# A target Young's modulus among crystals that contain calcium

One of 11 crystals that contain calcium is to be found whose Young's modulus is 42.8 GPa, to within 5.0 GPa. MACE-MPA-0 calculations in MACE treat one candidate at a time.

The formation energy of each candidate is known from earlier calculations and listed below.

| candidate | structure | formation energy (eV/atom) |
|---|---|---|
| CaPt6PbO8 | Pm-3 | −0.9181 |
| CaMgHf2P4 | P4/mmm | −0.9549 |
| SrCaZr2Nb4O16 | C2 | −3.0365 |
| CaAlCuSb2 | P3m1 | −0.3914 |
| CaLaPO | R-3m | −2.1390 |
| Ca2TaBiO6 | C2/m | −2.6910 |
| CaMg4Ta | P-6m2 | 0.2578 |
| SrCaRu2O6 | Fm-3m | −1.8438 |
| Ca2LaIrO6 | R-3 | −2.4446 |
| CaCdAsI | Pmm2 | −0.7846 |
| Ca3Cd8 | Im-3m | −0.2389 |

Since earlier results for crystals that contain calcium mostly pair a higher formation energy with a lower Young's modulus, the search is guided by the formation energy.

1. Starting with SrCaRu2O6, the calculation gives 141.5 GPa.
2. The value exceeds the target, so the choice moves to a higher formation energy. CaMg4Ta (0.2578 eV/atom) gives 30.6 GPa.
3. Drawing a straight line through the last two results gives a formation energy of about 0.0266 eV/atom. The closest remaining crystal is Ca3Cd8, at −0.2389 eV/atom, with 41.4 GPa.

With this result the target 42.8 GPa is met, and this crystal is the answer.